The question here is which share of Ni replaced by Rh brings the volume per atom of AlNi2Cu (Pmm2) to 13.081 Å³, with a tolerance of 0.090 Å³. The runs were done with PBEsol in VASP. Keep in mind that runs can be done only at 0, 25, 50, 75 and 100 %.

Our first run is at 75 %. It yields 12.687 Å³. The result lies too low. A single run shows no direction, so we add one at 25 %, giving 11.809 Å³. A linear estimate from the last two runs puts the target near 97 %. We run at 100 %, the closest setting available, and get 13.088 Å³. This is within the tolerance, so the search ends here.